The question is which of 8 crystals that contain selenium has a Fermi velocity of 3.5 ×10⁵ m/s, to within 0.1 ×10⁵ m/s. We answer it with revTPSS calculations in VASP, one candidate at a time. The following table gives the volume per atom of each candidate as obtained in earlier calculations.

| candidate | volume per atom (Å³) |
|---|---|
| Ni2SeS (P3m1) | 16.89 |
| CuSe (rock salt) | 16.26 |
| LiTiSe2 (P-3m1) | 18.02 |
| CuSe (zinc blende) | 20.06 |
| MnZnTeSe (P3m1) | 20.96 |
| MnCdTeSe (P3m1) | 23.67 |
| CdSe (rock salt) | 22.87 |
| CuSe (wurtzite) | 19.90 |

The choice follows a trend from earlier results for crystals that contain selenium: those with a larger volume per atom mostly show a lower Fermi velocity. The search begins with CuSe (zinc blende), which yields 5.4 ×10⁵ m/s. Being above the target, this points to a crystal with a larger volume per atom, and CdSe, at 22.87 Å³, yields 3.5 ×10⁵ m/s. The result identifies this crystal as the one sought.